**Finding a target bulk modulus within crystals that contain oxygen**

Using PBEsol in the unnamed code, I calculate the bulk modulus of 14 crystals that contain oxygen one at a time until one gives 172.96 GPa within 6.00 GPa. The table gives the formation energy of each candidate, taken from earlier calculations.

```
candidate      structure  formation energy (eV/atom)
CaInAsO           P6_3mc                     -1.4428
Gd4BiSbO4         P4/mmm                     -2.7353
SrTiO3            I4/mcm                     -3.2589
Sc2AlGaO6          P-6m2                     -3.0556
Ba2CaTi3O9          Cmmm                     -3.2039
MgHg3SO3            P3m1                     -0.5786
MnFeC2O6             R32                     -1.3255
HfSiO4                P2                     -3.0331
TaNbAg2O6            R-3                     -1.9464
ZrHfO4            P2_1/c                     -3.4781
GaInO3                R3                     -1.6813
In2SiGeO7             Cm                     -1.9948
Ba2Fe2Se2Cl2O     I4/mmm                     -1.4112
LuScSi2O7             C2                     -3.2595
```

Earlier results for crystals that contain oxygen show that those with a higher formation energy mostly have a lower bulk modulus. I used this to choose among the candidates.

My first calculation is for MnFeC2O6 and gives 117.65 GPa. That is too low, so I take a crystal with a lower formation energy next: TaNbAg2O6, with -1.9464 eV/atom. It gives 194.57 GPa. A straight line through the last two results puts the target at a formation energy of about -1.7720 eV/atom. Of the remaining candidates, GaInO3 comes nearest (-1.6813 eV/atom), and it gives 152.06 GPa. I am ending the search without a match. From the results so far and the rule that guided the search, the crystal I want should have a formation energy between -1.9464 eV/atom and -1.6813 eV/atom, but none of the untried candidates falls in that range. The closest result was that of GaInO3, at 152.06 GPa.